In this example, the question is at which pressure the lattice parameter c of MgGeN2 (P3m1) reaches 5.3436 Å, within 0.0050 Å. To answer it, we run calculations with PBEsol in VASP 6.6.1. You cannot pick any value you like here. Runs are possible at 0, 2, 4, 6 and 8 GPa, and at no other settings.

As a first run, we take 0 GPa. This gives 5.3691 Å.
So far the value is too high. Since pressure usually shortens the lattice parameters, the next setting should lie on the side this points to, so we try 4 GPa. It gives 5.3213 Å.
Next, we draw a straight line through the last two points. It meets the target near 2.1 GPa, so we run at 2 GPa, the closest setting, and get 5.3446 Å.
Here the result matches the target of 5.3436 Å within the tolerance, and the search ends.